Which biaxial strain in the (001) plane gives MnFe2 (Fmmm) the desired density

We seek the biaxial strain in the (001) plane that brings the density of MnFe2 (Fmmm) to 9.05 g/cm³. The tolerance is 0.04 g/cm³. Calculations use PBEsol in VASP. Calculations are available only at -4.5, -3, -1.5 and 0 %.

The search begins at 0 %, with a result of 8.62 g/cm³. So far the value is too low. The next setting is -1.5 %, chosen because stretching a crystal usually lowers its density. It gives 8.79 g/cm³. The direction is right. The step was not large enough, so we continue to -4.5 %. It gives 9.16 g/cm³. A straight line through the last two runs reaches the target at about -3.6 %. The nearest available setting is -3 %. It gives 8.97 g/cm³. Results for -4.5 % and -3 % enclose the target of 9.05 g/cm³. These settings are neighbours, and both miss the tolerance. The best result is 8.97 g/cm³, for -3 %. Interpolating linearly gives an estimate of about -3.6 %.